Task: among 9 crystals of three elements, find one whose minimum direct gap is 1.3 eV, within 0.2 eV. Candidates are computed one after another. We use vdW-DF-cx in SIESTA. A separate relaxation with r2SCAN gave the crystal structures.

The following table shows the mean atomic mass for each candidate. These values are known in advance.

\begin{tabular}{lrr}
\hline
candidate & structure & mean atomic mass (u) \\
\hline
LiSbS3 & R3c & 45 \\
MgZn5O6 & C222 & 37 \\
ZrSiO4 & P2 & 31 \\
GeSn2N4 & P2\_1/m & 52 \\
SnSiO4 & P312 & 35 \\
TlCu7O4 & C2/m & 59 \\
YAl3O6 & C2/m & 27 \\
TaNbO5 & Cmcm & 51 \\
Al5InN6 & Cm & 28 \\
\hline
\end{tabular}

The choice rests on earlier results for crystals of three elements. There, a higher mean atomic mass mostly comes with a smaller minimum direct gap.

YAl3O6 is calculated first. Its minimum direct gap is 4.7 eV. The result lies above the target. So we move to a higher mean atomic mass. TaNbO5, with 51 u, gives 1.2 eV. That is the crystal we wanted. The search took two runs.